Matching a wanted density of states near the Fermi level within crystals that contain cobalt

Search over 11 crystals that contain cobalt for a density of states near the Fermi level of 0.48 states/eV per atom, within 0.03 states/eV per atom. One AM05 calculation per candidate, run in Elk 10.4.9. The crystal structures had been relaxed with PBEsol before these calculations.

Known mean atomic mass of each candidate:

\begin{tabular}{lrr}
\hline
candidate & structure & mean atomic mass (u) \\
\hline
YCo3B2 & P6/mmm & 48 \\
FeCo & CsCl type & 57 \\
TaCo2Rh & P4/mmm & 100 \\
CoSi2 & fluorite & 38 \\
CoCu & R-3m & 61 \\
FeCo3 & Cu3Au type & 58 \\
CoCu & WC type & 61 \\
Al2CoCu & P4/mmm & 44 \\
AlCo & CsCl type & 43 \\
ZrCo3B2 & P6/mmm & 48 \\
GdCo3B2 & P6/mmm & 59 \\
\hline
\end{tabular}

The choice of candidates follows a trend seen earlier for crystals that contain cobalt. Those with a higher mean atomic mass mostly have a higher density of states near the Fermi level. Run 1, FeCo3: 1.13 states/eV per atom. Too high. CoSi2, whose mean atomic mass is 38 u, is lower in mean atomic mass and gives 0.34 states/eV per atom. Linear estimate: target near mean atomic mass 42 u. AlCo, at 43 u, is closest among those left and gives 0.42 states/eV per atom. The result is too low. Moving to a higher mean atomic mass, YCo3B2 at 48 u gives 0.56 states/eV per atom. A straight line through the last two results puts the target at a mean atomic mass of about 45 u. Nearest remaining: Al2CoCu (44 u), which gives 0.48 states/eV per atom. Al2CoCu is within tolerance (0.48 states/eV per atom). Total: five runs.